# Transverse speed of sound among crystals that contain nickel

We search 13 crystals that contain nickel for a transverse speed of sound of 2.35 km/s, within 0.04 km/s, calculating one candidate at a time with PET-OMat-S in UPET 0.3.1.

For each candidate, the mean nearest-neighbour distance from earlier calculations is given in the table.

| candidate | mean nearest-neighbour distance (Å) |
|---|---|
| Al3CoNiPt (P4mm) | 2.5220 |
| TiNiSi (P-62m) | 2.4249 |
| NiPd5 (P-3m1) | 2.6758 |
| MnFeNi4Pt2 (Pmm2) | 2.5362 |
| FeCo3Ni3Pt (P4mm) | 2.5025 |
| FeNi2Pt2 (Imm2) | 2.4959 |
| Hf2NiPtSi4 (Pm) | 2.5168 |
| Ni3PdSi4 (Pm) | 2.3201 |
| Na2NiCl4 (Pbam) | 2.5203 |
| Al2NiS4 (C2/m) | 2.3813 |
| FeCoNi8PdPt (Pm) | 2.4604 |
| MnFe2Ni3 (Pmma) | 2.5144 |
| CoNi2Pt3 (P4/mmm) | 2.6395 |

Since earlier results for crystals that contain nickel mostly pair a larger mean nearest-neighbour distance with a lower transverse speed of sound, the candidates are chosen accordingly.

The first candidate is FeCoNi8PdPt, with a transverse speed of sound of 2.81 km/s.

This is too high, so a crystal with a larger mean nearest-neighbour distance is next: MnFeNi4Pt2, with a mean nearest-neighbour distance of 2.5362 Å. It gives 2.74 km/s.

The value is too high, so we turn to CoNi2Pt3, whose mean nearest-neighbour distance is larger at 2.6395 Å. Its result is 2.37 km/s.

This crystal meets the target of 2.35 km/s within the tolerance, and the search stops.